# A target maximum zone-centre phonon frequency without LO shift sought across crystals of three elements

Calculations with PBEsol in the unnamed code are used to find, among 12 crystals of three elements, one whose maximum zone-centre phonon frequency without LO shift equals 536 cm⁻¹ within 20 cm⁻¹. One candidate is calculated at a time.

The table below lists, for each candidate, the bulk modulus obtained in earlier calculations.

```
candidate     structure  bulk modulus (GPa)
TaNbC2            P-3m1               301.9
Hf2Ta3C5           Immm               305.9
LiNbF3         P6_3/mmc                52.3
YPtSn      half-Heusler               104.2
ZrV3C4            Pm-3m               285.3
ZrTaCu             I4mm               149.0
Ni2AgGe         Heusler               175.0
V2GeC               R3m               203.0
Sc3InN4            R-3m               205.1
LaZrN2             R-3m               193.8
LaScSn           I4/mmm                59.3
MgSiP2            I-42d                75.3
```

Among crystals of three elements, a higher bulk modulus has mostly gone with a higher maximum zone-centre phonon frequency without LO shift in earlier results, and the search uses this as a guide.

ZrV3C4 is taken first. Its maximum zone-centre phonon frequency without LO shift comes out as 804 cm⁻¹. To bring the result down, a crystal with a lower bulk modulus is chosen, namely Ni2AgGe at 175.0 GPa, and it yields 227 cm⁻¹. A straight line through the last two results puts the target at a bulk modulus of about 234.1 GPa. Of the remaining candidates, Sc3InN4 comes nearest (205.1 GPa) and gives 634 cm⁻¹. A linear estimate from the last two results places the target near a bulk modulus of 197.9 GPa. The closest remaining candidate is LaZrN2, at 193.8 GPa, which yields 535 cm⁻¹. This crystal is the one that was sought, and the search ends here.